**Search over share of Sn replaced by Si for a target volume per atom of Ti4PdPt3Sn4 (P-43m)**

At which share of Sn replaced by Si does the volume per atom of Ti4PdPt3Sn4 (P-43m) reach 19.2 Å³, within 0.2 Å³? rSCAN calculations in VASP 6.6.1 are used to find out. Only 0, 25, 50, 75 and 100 % can be used as settings for the runs.

We start at 50 % and obtain 18.2 Å³. The result falls short of the target. A run at 100 % shows which way to move, giving 16.8 Å³. A straight line through the two latest results crosses the target at roughly 14 %. With 25 % as the nearest available setting, the run gives 18.9 Å³. The last step went the right way but not far enough. Going further, to 0 %, gives 19.7 Å³. Between the neighbouring settings 0 % and 25 %, the result crosses 19.2 Å³, but neither setting lands within the tolerance. The nearest result is 18.9 Å³, at 25 %. Interpolating linearly between the two gives about 16 % for the target.